The band gap of crystals that contain oxygen: a search for a given value

Of 11 crystals that contain oxygen, the aim was to identify one with a band gap of 1.20 eV, to within 0.20 eV. The band gap was obtained with LDA in VASP 6.6.1, candidate by candidate.

The formation energy of each candidate was already known from earlier calculations and is listed below.

| candidate | structure | formation energy (eV/atom) |
|---|---|---|
| Ba2TiSi2O8 | P4bm | -3.377 |
| Ru2SnPbO6 | R3 | -1.341 |
| Sr3Fe2O6 | I4/mmm | -2.505 |
| ScBO3 | R-3c | -3.397 |
| Ba2TaRuO6 | P4/mmm | -2.838 |
| YScAl2O6 | I-42m | -3.657 |
| TaNbAg2O6 | Amm2 | -2.093 |
| Ga2Cd3SnO8 | Cm | -1.755 |
| SrCaTi2O6 | Imm2 | -3.587 |
| HfO2 | P4_2/nmc | -3.981 |
| Sr2HfPbO6 | Amm2 | -2.876 |

Among crystals that contain oxygen, earlier results had shown that a higher formation energy was mostly accompanied by a smaller band gap. I used this to choose the next candidate.

1. Starting with YScAl2O6, the band gap was found to be 2.95 eV.
2. The value exceeded the target, and Ba2TaRuO6, whose formation energy of -2.838 eV/atom was higher, was calculated next. It gave 0.00 eV.
3. A straight line through the last two results gave about -3.171 eV/atom for the formation energy at the target. The candidate left closest to this was Ba2TiSi2O8, at -3.377 eV/atom, and it gave 3.99 eV.
4. Based on a linear estimate from the last two results, the target corresponded to a formation energy of about -3.000 eV/atom. Next came Sr2HfPbO6, the nearest remaining candidate (-2.876 eV/atom), which gave 1.06 eV.

This crystal therefore matched the target of 1.20 eV, and the search was complete after four runs.